For Sr2HfTiO6 (I4/m), the minimum direct gap is to be brought to 2.640 eV within 0.010 eV by choosing the biaxial strain in the (001) plane. Runs use PBE in CP2K. Before these calculations, each structure was relaxed using PBEsol. The choice is restricted to 0, +1.2, +2.4 and +3.6 %.

The search begins at 0 %, which gives 2.819 eV. The first run used the setting at one end of the range, and its value was too high. Only settings on one side remain, so +2.4 % is next. It gives 2.641 eV. The result is within the tolerance. The search is complete after two runs.